The goal is a uniaxial stress of 1.9 GPa for Al3GaIn2P6 (Cm), within 0.2 GPa, by adjusting the strain along [010] under uniaxial stress. The runs below were done with PET-OMat-S in UPET. The set of settings is fixed at -2, -1, +1 and +2 %, and runs outside that set are not possible.

At −2 % the result is −2.2 GPa.

Here it helps to recall that more stretching needs more tensile stress. The value is currently too low, so the next run uses +1 % and gives 1.0 GPa.

Fitting a straight line to the last two runs gives roughly +1.8 %. Taking the nearest available setting, +2 %, the result is 2.0 GPa.

That counts as a match for the target, and the search is finished after three runs.